At which pressure does LiTi3O4 (Cmmm) reach a change in volume per atom of -2.642 %, within 0.300 %? We settle this with PBE calculations done in the unnamed plane-wave code. Only the settings 5, 10, 15 and 20 GPa are available for runs.

The first run, at 15 GPa, gives -6.544 %. Too low, and with one run we do not know in which direction to change the setting. The second run, at 10 GPa, gives -4.611 %. Taking a straight line through the last two runs, we expect the target near 4.9 GPa. The run at 5 GPa, the nearest setting available, gives -2.452 %. The value is within the tolerance, and we stopped the search at this point, after three runs in total.

The following table gives every run from this report, listed in the order in which it was done.

| pressure (GPa) | change in volume (%) |
|---|---|
| 15 | -6.544 |
| 10 | -4.611 |
| 5 | -2.452 |